### Search over strain along [010] under uniaxial stress for a target density in CuAuSn2 (Pnnm)

At what strain along [010] under uniaxial stress does the density of CuAuSn2 (Pnnm) come to 9.57 g/cm³, within 0.01 g/cm³? To answer this, we ran calculations with PBE in VASP 6.6.1 at a sequence of settings. The calculations could only be carried out at -2, -1, 0, +1 and +2 %, so the answer has to be read from these settings.

At +2 %, the first calculation returned 9.50 g/cm³. The value obtained so far was too low, and since stretching a crystal usually lowers its density, the search moved to 0 %, which gave 9.54 g/cm³. That step was in the right direction but fell short, and going on to −1 % gave 9.57 g/cm³. Since this is within the tolerance, the search was complete.